**Searching crystals that contain nitrogen for a target minimum direct gap**

Which of 13 crystals that contain nitrogen has a minimum direct gap of 1.940 eV, within 0.100 eV? The minimum direct gap is calculated with GLLB-SC in GPAW 26.7.0, one candidate at a time. All structures were first relaxed with HSE06. Only then were the listed properties calculated, with a different method.

The following table gives the known mean atomic mass of every candidate.

```json
[
  {"candidate": "AlGa2N3 (P3m1)", "mean atomic mass (u)": 35},
  {"candidate": "Si3Ge3N8 (C2)", "mean atomic mass (u)": 30},
  {"candidate": "Si3Ge3N8 (R3)", "mean atomic mass (u)": 30},
  {"candidate": "CuCSN (R3m)", "mean atomic mass (u)": 30},
  {"candidate": "Si3Sn3N8 (C2)", "mean atomic mass (u)": 39},
  {"candidate": "GaN (zinc blende)", "mean atomic mass (u)": 42},
  {"candidate": "HfSi5N8 (I-4)", "mean atomic mass (u)": 31},
  {"candidate": "AlGa4InN6 (Cmmm)", "mean atomic mass (u)": 42},
  {"candidate": "GaBN2 (P3m1)", "mean atomic mass (u)": 27},
  {"candidate": "Ga2B3N5 (Cm)", "mean atomic mass (u)": 24},
  {"candidate": "YN (rock salt)", "mean atomic mass (u)": 51},
  {"candidate": "AlN (wurtzite)", "mean atomic mass (u)": 20},
  {"candidate": "Y2C3N6 (C2/m)", "mean atomic mass (u)": 27}
]
```

To choose among the candidates, we use what earlier results for crystals that contain nitrogen show: a higher mean atomic mass mostly comes with a smaller minimum direct gap.

1. The first candidate is Si3Ge3N8 (R3), with a minimum direct gap of 5.074 eV.
2. That is too high, so the next candidate has a higher mean atomic mass: YN, with 51 u. It gives 1.923 eV.

This crystal meets the target of 1.940 eV, and the search stops after two runs.